Among 12 crystals that contain gallium, is there one whose volume per atom comes to 15.6 Å³, within 0.7 Å³? The volume per atom of each candidate is worked out in turn, using PW91 in SIESTA 5.4.2. Each candidate comes with a known mean atomic mass, listed here:

| candidate | structure | mean atomic mass (u) |
|---|---|---|
| GaNi6Si2 | P-62m | 53.1 |
| TiGa | P4/mmm | 58.8 |
| Ga4NiCu4Pt | P4mm | 78.7 |
| GaInSbP | Pmm2 | 84.3 |
| Sc2Al3GaN6 | P3m1 | 27.1 |
| SrGa2 | P6/mmm | 75.7 |
| ScAlGa2O6 | R3 | 30.7 |
| GaAlP2 | P3m1 | 39.7 |
| GaH2F | P4/mmm | 22.7 |
| ScGaAs2 | R-3m | 66.1 |
| Ga2CdSe4 | I-4 | 81.1 |
| Ga2Pt | antifluorite | 111.5 |

Earlier results for crystals that contain gallium show that those with a higher mean atomic mass mostly have a larger volume per atom as well, which helps to guide the choice.

For GaNi6Si2, the first crystal calculated, the volume per atom is 11.4 Å³. That is too low, so the next candidate should have a higher mean atomic mass: ScGaAs2, with 66.1 u. It gives 20.7 Å³. A linear estimate from the two latest results places the target at about 59.0 u in mean atomic mass. TiGa, at 58.8 u, is the closest remaining candidate, giving 15.8 Å³. This is the crystal being sought, so the search ends here.